Calculations with rigid-ion Morse, carried out in LAMMPS 22 Jul 2025, were used to determine the biaxial strain in the (110) plane at which the volume per atom of BaSrTi2O6 (P4/mmm) equals 12.36 Å³ within 0.01 Å³. Calculations are available only at the following settings: -1.5, -1, -0.5 and 0 %.

The search begins at 0 %, where the result is 12.45 Å³. As stretching a crystal usually gives it more volume, and the value obtained so far was too high, the search continued with -1 %. The result was 12.28 Å³. A linear estimate from the last two results places the target near -0.53 %. The closest setting, -0.5 %, gives 12.36 Å³. The search therefore ends, having required three runs in total.